In this exercise we search among 10 crystals that contain zinc for one whose formation energy is -0.9848 eV/atom within 0.0500 eV/atom. Each candidate is calculated in turn with PBEsol in Quantum ESPRESSO 7.5. Before any calculation, the mean atomic mass of all candidates is known. It is listed below.

| candidate | structure | mean atomic mass (u) |
|---|---|---|
| ZnSiSbAs | I2_12_12_1 | 72.5 |
| LaTaZn2N4 | I-4m2 | 63.3 |
| Zr2ZnCu3 | P-3m1 | 73.1 |
| ZnIn2SnO6 | P-6m2 | 51.0 |
| Sc2ZnSi | P4/mmm | 45.8 |
| MgZn4Se5 | R3m | 68.1 |
| Mg3ZnO4 | Pm-3m | 25.3 |
| Mg2Zn3SeS4 | R3m | 45.2 |
| Zn3CdTe4 | Cm | 102.4 |
| Hf2ZnSi | P4/mmm | 112.6 |

Earlier results give a useful hint here. For crystals that contain zinc, a higher mean atomic mass mostly goes together with a higher formation energy, so we can use the mean atomic mass of each candidate to guide the choice.

First we calculate Hf2ZnSi and obtain a formation energy of -0.3492 eV/atom. Since the result is too high, we choose Zn3CdTe4, whose mean atomic mass of 102.4 u is lower. The calculation gives -0.3677 eV/atom. We are above the target and therefore move to a lower mean atomic mass. For Zr2ZnCu3, at 73.1 u, we find -0.1680 eV/atom. With Zr2ZnCu3 the value moved the wrong way, which shows that the mean atomic mass is not the only thing that matters. We carry on. We are above the target and therefore move to a lower mean atomic mass. For Mg2Zn3SeS4, at 45.2 u, we find -1.0131 eV/atom. Mg2Zn3SeS4 meets the target with -1.0131 eV/atom, after four runs.